This search looked for the thickness of a film with (11-20) faces that brought the ionisation energy of AlGa2As3 (P3m1) to 4.995 eV, with a tolerance of 0.010 eV, using PBE+D4 in CP2K. Before these calculations, the structures had been relaxed with PBE. Runs were possible only at the following settings: 4.1, 6.1, 8.1 and 10.2 Å.

A first calculation was made at 8.1 Å. The result was 4.968 eV. The value was below the target. Since one run gave no direction, a second run followed at 10.2 Å, giving 4.923 eV. The last step had gone the wrong way, so the next run was made at 6.1 Å, on the other side. It gave 5.000 eV. This value was accepted as within the tolerance, which ended the search.